Goal: find the isotropic strain that gives C (diamond) a width of the top valence band of 7.7 eV, to within 0.1 eV. Method: PBE in the unnamed plane-wave code. The available settings are -3, 0, +2.5 and +3 %. No other values can be run.

The first run is at 0 %. It gives 8.3 eV. The result lies above the target. To see which way to move, we run at +3 %. The value there is 7.5 eV. The linear estimate from the last two runs is about +2.25 %. We take +2.5 %, the closest available setting. The result is 7.7 eV. The result lies within the tolerance, so the search is over.